Finding the biaxial strain in the (001) plane at which TiMoN (I4_1md) reaches a target strain normal to the plane

To answer at which biaxial strain in the (001) plane the strain normal to the plane of TiMoN (I4_1md) reaches 2.74 % within 0.20 %, runs with PBE in VASP 6.6.1 are carried out. Only the settings -1.6, -0.8, +0.8 and +1.6 % were available for the runs.

The first run, at +0.8 %, gives -1.12 %. It is known that a crystal that is stretched in a plane usually gets thinner across it. With the present value too low, the next run therefore uses -0.8 %, which yields 1.50 %.

Linear estimation from the last two runs gives about -1.56 %. Of the available settings, -1.6 % lies nearest, and it yields 2.77 %. Here the tolerance is met, and the search stops after three runs in total.